### Finding a target elastic constant C12 among crystals of four elements

Among 15 crystals of four elements, I searched for an elastic constant C12 of 30 GPa within 4 GPa, running rVV10 in the unnamed plane-wave code for one candidate at a time. The table lists the volume per atom for each candidate, from previous calculations.

| candidate | volume per atom (Å³) |
|---|---|
| SrAlSiH (P3m1) | 19.324 |
| HfSnSe2S2 (P3m1) | 24.834 |
| SnSb2Te2Se2 (R3m) | 31.356 |
| Sc2GeSb2Te7 (P3m1) | 31.570 |
| InBPN (P-6m2) | 18.212 |
| GeBiSbTe4 (R-3m) | 33.230 |
| Sc3GeSbSe7 (P3m1) | 25.397 |
| PbBi2Te2S2 (R-3m) | 31.263 |
| GeSb2Te2Se2 (R3m) | 29.992 |
| BiSbTeSe2 (R3m) | 30.960 |
| InGe2SbS5 (P3m1) | 22.684 |
| PbAs2Te2Se2 (R-3m) | 28.538 |
| NbWMo2S8 (P-6m2) | 18.902 |
| Ga2GeBi2Te7 (P-3m1) | 31.669 |
| Ba2TiRuO6 (P4/mmm) | 13.165 |

For crystals of four elements, previous results show a trend: larger volume per atom, mostly lower elastic constant C12. The choice of candidates follows it.

Starting with NbWMo2S8, the elastic constant C12 comes out as 58 GPa. Too high, so next a crystal with a larger volume per atom: InGe2SbS5 (22.684 Å³), which gives 45 GPa. Linear estimate from the last two points: volume per atom about 27.048 Å³. Nearest candidate left: PbAs2Te2Se2 at 28.538 Å³. Result: 22 GPa. A linear estimate through the last two runs gives about 26.502 Å³ in volume per atom. The closest candidate not yet run is Sc3GeSbSe7, at 25.397 Å³. It gives 27 GPa. That is close enough to 30 GPa to be within the tolerance, so this crystal is the one sought.